This search asks which of 12 films with (110) faces has an ionisation energy of 3.411 eV, within 0.200 eV. We calculate the ionisation energy with AM05 in SIESTA, one candidate at a time.

Earlier calculations supply these values of the band gap for the candidates:

```
candidate     crystal structure                     film  band gap (eV)
MgF2(110)                rutile                   16.4 Å           5.74
ZnCl2(110)                I-42d                    8.3 Å           3.87
BaO(110)              rock salt                    5.9 Å           0.99
GaAs(110)           zinc blende                   22.0 Å           0.80
Sn(110)                 diamond         11.8 Å, H-capped           0.26
CsRbI2(110)                   –  11 Å, Rb at the surface           3.69
CsKI2(110)                    –   11 Å, K at the surface           3.61
InN(110)            zinc blende                    8.9 Å           0.56
NaBr(110)             rock salt                   12.6 Å           3.88
CsTlI2(110)                   –  11 Å, Tl at the surface           2.80
RbNaHI(110)                P4mm                    6.1 Å           3.58
Ba2PtH6(110)               Cmce                   10.9 Å           2.09
```

Among films with (110) faces, a larger band gap mostly goes with a higher ionisation energy, according to earlier results. The search uses this to pick candidates. First, we calculate CsRbI2(110) and obtain 4.926 eV. That is too high, so the next candidate has a smaller band gap: Ba2PtH6(110), at 2.09 eV. It gives 3.467 eV. The result falls within the tolerance of the target, so this crystal is the one sought, found after two runs.